We searched for the biaxial strain in the (0001) plane that gave Si3SnC4 (P3m1) a minimum direct gap of 2.845 eV, within 0.008 eV. The calculations used GFN1-xTB in tblite. Runs were possible only at 0, +1, +2 and +3 %.

A first run at 0 % came out at 2.732 eV. The first run sat at the edge of the available settings, and its value came out too low. That left one side to search. +1 % came next and gave 2.794 eV. A straight line through the last two runs reached the target at about +1.8 %. The nearest available setting was +2 %. It gave 2.844 eV. This was within the tolerance. The search stopped.